Which of these 13 crystals that contain phosphorus has a mean nearest-neighbour distance of 2.3862 Å, within 0.0200 Å? We calculate the mean nearest-neighbour distance with r2SCAN+D3(BJ) in GPAW, one candidate at a time. For every candidate we already know the mean atomic mass, as the following table shows.

```
candidate   structure  mean atomic mass (u)
GaIn3Sb2P2       Amm2                  90.0
Ga4AsP3         P-4m2                  55.8
AlInAsP          Pmm2                  61.9
AlB3P4             Cm                  22.9
GaBP2           P-4m2                  35.6
Al3GaAs2P2       P3m1                  45.3
CuSbPCl          P3m1                  62.9
AlB5PN5          P3m1                  15.2
AlSbP2          P-4m2                  52.7
Zn2PBr           P3m1                  60.4
TaPI            P-6m2                 112.9
CuAsPCl          P3m1                  51.2
CuBiPCl          P3m1                  84.7
```

The search is guided by a trend seen in earlier results for crystals that contain phosphorus, where a higher mean atomic mass mostly goes with a larger mean nearest-neighbour distance. Our first calculation is for CuSbPCl, with a result of 2.5371 Å. Since we are above the target, we move to a lower mean atomic mass. The candidate is Al3GaAs2P2 (45.3 u), and it gives 2.3945 Å. That is within the tolerance, so this crystal is the one we wanted.